For ZrO2 (Pca2_1) we search for the strain along [001] under uniaxial stress that gives a band gap of 3.874 eV within 0.003 eV. Each run is a PBE calculation in VASP. Calculations can be done at -1.6, -0.8, 0, +0.8 and +1.6 %, and at no other setting.

Our first setting is +0.8 %. It gives 3.819 eV.

That is too low, and a single run does not tell us which way to go, so we make a second run at -0.8 %. It gives 3.866 eV.

The value moved toward the target but did not reach it, so we push on to -1.6 %. The result is 3.879 eV.

The search ends without a match. The target of 3.874 eV lies between the results for -1.6 % and -0.8 %, which are neighbouring settings, but neither result is within the tolerance. The closer one is -1.6 %, with 3.879 eV. A straight line between the two results reaches the target at about -1.29 %.